At which biaxial strain in the (001) plane does GeSe2 (I-42d) reach a volume per atom of 29.135 Å³, to within 0.030 Å³? This is settled by HSE06 calculations run in the unnamed code. Of all possible settings, only 0, +0.8, +1.6 and +2.4 % can be used in a run.

The search starts at 0 %, which gives 28.670 Å³. Because stretching a crystal usually gives it more volume, a value that is too low means stepping toward +0.8 %. Result: 28.893 Å³.

The target should fall at about +1.67 %, going by a straight line through the last two runs. +1.6 % is the nearest available choice and gives 29.119 Å³. Close enough to 29.135 Å³. Done after three runs.